The density of Al2CoCu (Cmme) is to be brought to 5.86 g/cm³, within 0.02 g/cm³, by adjusting the biaxial strain in the (001) plane. All runs use PBEsol in SIESTA. The admissible settings are limited to -1.5, 0, +1.5 and +3 %.

At 0 %, the initial calculation yields 6.01 g/cm³. At this stage the result is too high. It is known that stretching a crystal usually lowers its density. The search therefore moves to +3 %, where the value is 5.72 g/cm³.

A straight line through the last two runs reaches the target at about +1.6 %. The nearest available setting, +1.5 %, gives 5.86 g/cm³. With this result inside the tolerance, the search stops.